This search determined the share of Si replaced by Ga at which the lattice parameter a of PdPtSi2 (Pmn2_1) equalled 3.551 Å within 0.003 Å, using PET-OMAD-S in UPET. At no setting other than 0, 6.25, 12.5 and 25 % was a run possible.

At 6.25 %, the starting point, the result was 3.539 Å.

The result was too low, and by itself it could not show the direction to take. A run at 12.5 % followed and gave 3.522 Å.

From the last two runs, a linear estimate placed the target at roughly 1.8 %. The nearest setting available was 0 %, which gave 3.549 Å.

This lay within the tolerance, and no further settings were tried.